GaIn3As4 (Pmm2): adjusting biaxial strain in the (001) plane to reach a set density

At what biaxial strain in the (001) plane does GaIn3As4 (Pmm2) have a density of 5.32 g/cm³, within 0.01 g/cm³? SevenNet-0 runs in SevenNet are used to find out. Runs are possible only at -1, 0, +1 and +2 %.

At +1 %, the first result is 5.22 g/cm³.

Current value: too low. It is known that stretching a crystal usually lowers its density. Accordingly, -1 % comes next and gives 5.32 g/cm³.

That is within the tolerance of the target, so the search ends.